Aim: the biaxial strain in the (100) plane that brings the mean nearest-neighbour distance of TaNbAs2 (Imm2) to 2.643 Å, within 0.002 Å. Method: LAK in VASP. I can run the calculations only at the following settings: 0, +0.8, +1.6 and +2.4 %.

My first calculation is at +2.4 %, with a result of 2.673 Å. The result so far is too high. Since stretching a crystal usually moves its atoms apart, I move to +0.8 %, which gives 2.653 Å.

Drawing a straight line through the last two runs puts the target at roughly 0.00 %. I take 0 %, the nearest available, and get 2.643 Å. This is close enough to 2.643 Å, so no further run is needed.

The following table records each of the runs above, in the order in which they were made.

| strain (%) | mean nearest-neighbour distance (Å) |
|---|---|
| 2.4 | 2.673 |
| 0.8 | 2.653 |
| 0 | 2.643 |